We want to find, among 12 crystals that contain zinc, one whose effective hole mass is 0.22 mₑ to within 0.02 mₑ. Each candidate is calculated in turn with PBE+D3(BJ) in CP2K. From previous calculations we already know the band gap of each candidate. These values are listed here.

\begin{tabular}{lrr}
\hline
candidate & structure & band gap (eV) \\
\hline
Zn2GeSnN4 & Pc & 0.95 \\
ZnHgI4 & P-4m2 & 1.50 \\
MgZn4Se4S & Imm2 & 1.48 \\
K4Zn3CdO6 & P1 & 1.19 \\
Zn3CdTe2Se2 & Cmm2 & 0.76 \\
Zn3CdTeSe2S & Cmm2 & 0.87 \\
Zn4Te3Se & P-43m & 1.05 \\
Zn4Te3S & P-43m & 1.07 \\
K4ZnCd3O6 & P1 & 0.81 \\
MgZn2Cd2S5 & R3m & 1.42 \\
ZnPbNCl & P3m1 & 1.36 \\
ZnHgS2 & P6\_3mc & 0.39 \\
\hline
\end{tabular}

Since earlier results for crystals that contain zinc show that those with a larger band gap mostly have a larger effective hole mass, we let the band gap guide which candidate comes next.

The first candidate is MgZn2Cd2S5, and its effective hole mass comes out as 0.50 mₑ. Because the result is too high, we choose Zn4Te3S next, whose band gap of 1.07 eV is smaller. Its value is 0.21 mₑ. Since the result agrees with the target value, 0.22 mₑ, within the tolerance, this is the crystal we wanted.